### How the biaxial strain in the (010) plane controls the density of TaNbP2 (Imm2)

Using VASP and PBE, we look for the biaxial strain in the (010) plane at which the calculated density of TaNbP2 (Imm2) equals 8.989 g/cm³, allowing a deviation of 0.020 g/cm³. The set of possible settings is fixed: runs can be made at -2.4, -1.2, 0, +1.2 and +2.4 %, but not at any other value.

A first run at 0 % gives a value of 8.752 g/cm³.

Our current result is too low, and we know that stretching a crystal usually lowers its density. This tells us which side of the range to search, and the next run, with -2.4 %, gives 8.993 g/cm³. This lies within the tolerance of the target, so the search ends here.